### Crystals that contain sulfur screened by band gap

Among 10 crystals that contain sulfur, one with a band gap of 2.966 eV, within 0.100 eV, was sought. Each candidate was calculated in turn with G0W0@r2SCAN in VASP 6.6.1. Before these calculations, all structures were relaxed with PBEsol. The table below gives the known mean atomic mass of each candidate.

\begin{tabular}{lr}
\hline
candidate & mean atomic mass (u) \\
\hline
LaSO (Cmce) & 62.32 \\
Mg3Be2Se4S (I-4m2) & 43.89 \\
K2S3 (Cmc2\_1) & 34.88 \\
KHS (Pmc2\_1) & 24.06 \\
Y2S3 (P-3m1) & 54.80 \\
CdS (wurtzite) & 72.23 \\
LiTaS3 (R3c) & 56.81 \\
LiHS (Pmc2\_1) & 13.34 \\
ZnS (wurtzite) & 48.72 \\
Zn3Be2Se4S (I-4m2) & 56.21 \\
\hline
\end{tabular}

Among crystals that contain sulfur, a higher mean atomic mass mostly went with a smaller band gap in earlier results, and the search made use of this. The first candidate was KHS, with a band gap of 5.850 eV. Since the value was too high, LiTaS3 was calculated next, as its mean atomic mass of 56.81 u was higher. The result was 1.301 eV. From the last two results, a straight line pointed to a mean atomic mass of about 44.82 u. The remaining crystal closest to this was Mg3Be2Se4S, with 43.89 u. Its result was 4.382 eV. The straight line through the two latest results met the target at a mean atomic mass of about 49.83 u, and ZnS, at 48.72 u, was the nearest candidate left. It gave 3.764 eV. A straight line through the last two results put the target at a mean atomic mass of about 54.96 u. Of the crystals left, Y2S3 came nearest (54.80 u), and it gave 2.979 eV. After five runs, Y2S3 gave 2.979 eV, which met the target.